Setting the mean nearest-neighbour distance of HfWSbP (Imm2): a search over biaxial strain in the (001) plane

At which biaxial strain in the (001) plane does the mean nearest-neighbour distance of HfWSbP (Imm2) reach 2.545 Å, within 0.003 Å? This is answered with PET-MAD-S 1.6 calculations in UPET 0.3.1. The available settings are limited to -2.4, -1.2, 0, +1.2 and +2.4 %.

The search begins at 0 %, with a result of 2.571 Å. The result so far is too high, and stretching a crystal usually moves its atoms apart. This points to -1.2 %, which gives 2.556 Å.

A straight line through the last two runs reaches the target at about -2.1 %. The nearest available setting, -2.4 %, gives 2.543 Å. The target is 2.545 Å, and this result is within tolerance. The search ends after three runs.